Locating a prescribed effective electron mass within a set of crystals of four elements

The question is which of 11 crystals of four elements has an effective electron mass of 0.281 mₑ, to within 0.020 mₑ. Candidates are calculated one after the other with r2SCAN in the unnamed plane-wave code.

For each candidate, earlier calculations provide the minimum direct gap. They are summarised below.

```
candidate            minimum direct gap (eV)
GeSnTeSe (R3m)                           0.6
MgPb2Te2Se (I4/mmm)                      1.4
NaLiGa2Se4 (C222_1)                      2.4
Al3GaInN5 (R3m)                          1.5
NaLiCu2S2 (Immm)                         2.1
LuScTa2O8 (I-4m2)                        4.5
ScAl2BiO6 (R32)                          3.0
Bi4TeSO4 (Cmmm)                          1.5
SrHfAl2O6 (P4/mmm)                       3.3
Ba3ZrHf2O9 (P-3m1)                       4.2
CdPbSeS (Pmm2)                           1.6
```

Earlier results for crystals of four elements show that a larger minimum direct gap mostly goes with a larger effective electron mass. This trend guides the choice of candidates.

The calculation begins with NaLiCu2S2 and yields 0.436 mₑ.

This result is too high. A crystal with a smaller minimum direct gap is taken next. This is MgPb2Te2Se, with a minimum direct gap of 1.4 eV, and it gives 0.215 mₑ.

Fitting a straight line through the last two results points to a minimum direct gap of about 1.6 eV. CdPbSeS is the closest candidate left, at 1.6 eV, and gives 0.449 mₑ.

Since the result is too high, a candidate with a smaller minimum direct gap is chosen. Al3GaInN5 has a minimum direct gap of 1.5 eV and gives 0.264 mₑ.

With this result the sought crystal is found. The search is complete.